# Search among crystals that contain gallium for a target formation energy

We have been working through 10 crystals that contain gallium to find one with a formation energy of -0.769 eV/atom, within 0.040 eV/atom, by calculating the formation energy of each candidate in turn with PET-OMAD-S+D3(BJ) in UPET 0.3.1.

As a starting point, the mean nearest-neighbour distance of each candidate, obtained in earlier calculations, is given in the table below.

| candidate | structure | mean nearest-neighbour distance (Å) |
|---|---|---|
| Ga4In4As7P | Pm | 2.464 |
| GaIn2N3 | Cmc2_1 | 2.007 |
| Y2ScGaN4 | R3m | 2.267 |
| GaAlN2 | Cm | 1.895 |
| GaIn2P3 | Imm2 | 2.398 |
| ZnGa2S4 | spinel | 2.334 |
| AlGaIn2P4 | R3m | 2.401 |
| Sc2GaInN4 | P-42m | 2.017 |
| YGaIn4N6 | P-3m1 | 2.281 |
| AlGa3SbAs3 | Amm2 | 2.450 |

For crystals that contain gallium, previous results indicate that the formation energy tends to be higher where the mean nearest-neighbour distance is larger, and the choice of the next candidate followed this trend.

1. The first candidate was GaIn2P3, whose formation energy came out as -0.216 eV/atom.
2. The result was too high. We therefore chose a candidate with a smaller mean nearest-neighbour distance, Y2ScGaN4 with 2.267 Å, and obtained -1.561 eV/atom.
3. Following a straight line through the previous two results, we looked for a mean nearest-neighbour distance near 2.344 Å. The best match left was ZnGa2S4, with 2.334 Å, and it gave -0.790 eV/atom.

With this result the sought crystal had been found, and no further candidates were examined.